## Searching sheets that contain iodine for a chosen electron affinity

This search goes through 8 sheets that contain iodine to find an electron affinity of 4.62 eV, within 0.02 eV. One candidate is calculated at a time, using rev-vdW-DF2 in Quantum ESPRESSO. Known values of the band gap, from earlier calculations, are listed for each candidate below.

```
candidate          form  band gap (eV)
Ge2IN      single layer          0.884
Sn2SbS2I3  single layer          1.149
CdI2       single layer          2.335
La2GeI2        2 layers          0.373
InI            2 layers          1.773
PbI2           4 layers          2.256
BiIO       single layer          1.462
GeSnPI     single layer          1.094
```

The search relies on a trend seen in earlier results for sheets that contain iodine. Those with a larger band gap mostly have a smaller electron affinity.

The first calculation, for InI, gives 3.20 eV.

That is too low, so the next candidate has a smaller band gap: La2GeI2, with 0.373 eV. It gives 4.63 eV.

This crystal meets the target, which ends the search after two runs.